Search over 11 crystals that contain scandium for a minimum direct gap of 1.15 eV within 0.10 eV. Method: PBEsol in the unnamed code, one candidate per run.

From earlier calculations, the candidates have the following mean nearest-neighbour distances.

```
candidate,mean nearest-neighbour distance (Å)
ScAlInAs3 (Imm2),2.5471
Sc2Al2InN5 (R3m),2.1532
Ba2ScTaO6 (P4/mmm),2.1603
Ba2Sc3GaO8 (P3),2.0278
ScTaO4 (P-4m2),2.0097
YSc4InN6 (Cm),2.2376
Sc2AlGaN4 (Cm),2.1046
ScAlN2 (Pna2_1),1.9306
Sc2Si2O7 (P2_1/m),1.6963
Sc3AlInN5 (Cm),2.1558
LaSc2S4Cl (P4/mmm),2.5268
```

Guide: for crystals that contain scandium, earlier results show a smaller minimum direct gap mostly where the mean nearest-neighbour distance is larger.

LaSc2S4Cl comes first and yields 0.68 eV. The result is too low. YSc4InN6, with the smaller mean nearest-neighbour distance of 2.2376 Å, follows and gives 0.97 eV. A straight line through the last two results puts the target at a mean nearest-neighbour distance of about 2.0581 Å. Nearest among those left is Ba2Sc3GaO8 (2.0278 Å), which gives 3.47 eV. The last two results, joined by a straight line, point to a mean nearest-neighbour distance near 2.2225 Å. Ba2ScTaO6, at 2.1603 Å, comes nearest and gives 1.22 eV. This matches 1.15 eV within the tolerance, so this crystal is the one looked for.